The density of states near the Fermi level should be 0.885 states/eV per atom, within 0.030 states/eV per atom. Candidates: 12 crystals that contain tantalum, calculated in turn with HSE06 in the unnamed plane-wave code. The calculations used structures previously relaxed with r2SCAN. Known mean atomic mass of each candidate:

| candidate | structure | mean atomic mass (u) |
|---|---|---|
| TiTa4Mo5 | P4/mmm | 125.14 |
| TiTaSi2C4 | P3m1 | 41.63 |
| TaWMo2As4 | Pmm2 | 107.05 |
| Y4TaN5 | I4 | 60.66 |
| Ta2AlC | P6_3/mmc | 100.22 |
| Ta2SiGe | Cmmm | 115.65 |
| Ta3Mo | Cmcm | 159.70 |
| Ta2VRu2N5 | P-6m2 | 68.50 |
| TaCuIr2 | P4/mmm | 157.23 |
| Ta5Mo | Cmmm | 166.78 |
| TiTa2Si6 | C222 | 64.25 |
| Ta3B2 | P4/mbm | 112.89 |

The choice of candidates follows a trend seen earlier for crystals that contain tantalum. Those with a higher mean atomic mass mostly have a higher density of states near the Fermi level. Starting with TiTaSi2C4: 0.222 states/eV per atom. Too low, so a crystal with a higher mean atomic mass is next: TiTa4Mo5 (mean atomic mass 125.14 u). It gives 0.793 states/eV per atom. The result is too low. Moving to a higher mean atomic mass, TaCuIr2 at 157.23 u gives 0.137 states/eV per atom. The rule of thumb fails for TaCuIr2: its result moved away from the target. So mean atomic mass is not the only factor. The search goes on. To bring the value up, Ta5Mo is chosen for its higher mean atomic mass (166.78 u). Result: 0.900 states/eV per atom. The result is close enough to 0.885 states/eV per atom, and the search ends with this crystal.